## Finding the pressure that gives SnPb4Se2S3 (I4/mmm) the volume per atom I want

The question is at which pressure the volume per atom of SnPb4Se2S3 (I4/mmm) reaches 25.51 Å³, within 0.08 Å³, and PBEsol calculations in VASP 6.6.1 are used to find it. The choice is restricted to 0, 1, 2 and 4 GPa, since those are the only settings at which runs can be made.

Starting at 0 GPa, the calculation yields 26.42 Å³. The value so far is too high, and since pressure lowers the volume per atom, the next setting to try is 2 GPa, which gives 25.56 Å³. That is within the tolerance of the target, so the search stops here.